# Identifying a crystal of specified density among crystals that contain tungsten

The task is to identify which of 15 crystals that contain tungsten has a density of 14.156 g/cm³, within 0.300 g/cm³. The density is calculated with PET-OMat-S in UPET 0.3.1, one candidate at a time. As a basis for the selection, the table lists the previously known mean atomic mass of each candidate.

<table>
<tr><th>candidate</th><th>structure</th><th>mean atomic mass (u)</th></tr>
<tr><td>TiWC</td><td>P3m1</td><td>81.2</td></tr>
<tr><td>CrWB8</td><td>C2/m</td><td>32.2</td></tr>
<tr><td>WSi2</td><td>P6_222</td><td>80.0</td></tr>
<tr><td>MgMnW2O8</td><td>P-1</td><td>47.9</td></tr>
<tr><td>WC</td><td>Cmcm</td><td>97.9</td></tr>
<tr><td>ZrTaW2Si8</td><td>C222</td><td>72.0</td></tr>
<tr><td>Ru3W2</td><td>R-3m</td><td>134.2</td></tr>
<tr><td>WSi2</td><td>P6_422</td><td>80.0</td></tr>
<tr><td>WTeO6</td><td>P2_1</td><td>50.9</td></tr>
<tr><td>Ta3WMo2N6</td><td>P3</td><td>83.6</td></tr>
<tr><td>V3W4N7</td><td>P3m1</td><td>70.4</td></tr>
<tr><td>Zr2WSi2</td><td>P4/mbm</td><td>84.5</td></tr>
<tr><td>NbWSi4</td><td>Amm2</td><td>64.8</td></tr>
<tr><td>Sr2CuWS6</td><td>Fm-3m</td><td>61.5</td></tr>
<tr><td>NbCo4W</td><td>P-6m2</td><td>85.4</td></tr>
</table>

For crystals that contain tungsten, earlier results indicate that the density is mostly higher where the mean atomic mass is higher. This trend is used to choose the next candidate.

Starting with Zr2WSi2, one obtains a density of 8.201 g/cm³. The value is below the target. A higher mean atomic mass is therefore sought, and Ru3W2 (134.2 u) is calculated next, giving 15.009 g/cm³. The value is above the target. A lower mean atomic mass is therefore sought, and WC (97.9 u) is calculated next, giving 13.949 g/cm³. This crystal therefore meets the target of 14.156 g/cm³, and the search concludes after three runs.